I tried to determine the strain along [001] under uniaxial stress at which GaAs (zinc blende) reaches a mean nearest-neighbour distance of 2.4700 Å, allowing a deviation of 0.0007 Å. All runs were done with PBEsol in SIESTA 5.4.2. The settings available to me were -1.5, 0, +1.5 and +3 %, and no others.

I started at -1.5 % and got 2.4658 Å. Because stretching a crystal usually moves its atoms apart, and my value was too low, I tried 0 % next and obtained 2.4701 Å. The result is within the tolerance, which ended the search after two runs.